## Finding a crystal with a chosen density among crystals of space group I4_1/amd

I searched 12 crystals of space group I4_1/amd for a density of 1.647 g/cm³, allowing 0.300 g/cm³ either way, calculating one candidate at a time with PBEsol in the unnamed code. Here are the candidates with their mean atomic mass, which I had before the search.

| candidate | mean atomic mass (u) |
|---|---|
| Al | 26.98 |
| Se | 78.97 |
| Zn | 65.38 |
| Mo | 95.95 |
| Zr | 91.22 |
| In | 114.82 |
| CaSi2 | 32.08 |
| Sb | 121.76 |
| SnO2 | 50.24 |
| Ru | 101.07 |
| ScAlN2 | 24.99 |
| Be | 9.01 |

In my earlier results for crystals of space group I4_1/amd, those with a higher mean atomic mass mostly also have a higher density. I used this to guide the choice, but only within crystals of space group I4_1/amd.

The search began with Ru, which gave a density of 11.230 g/cm³. Too high. I picked Be next, with a lower mean atomic mass of 9.01 u, and obtained 1.611 g/cm³. Since this result is within the tolerance, I stopped here. This is the crystal the search was for.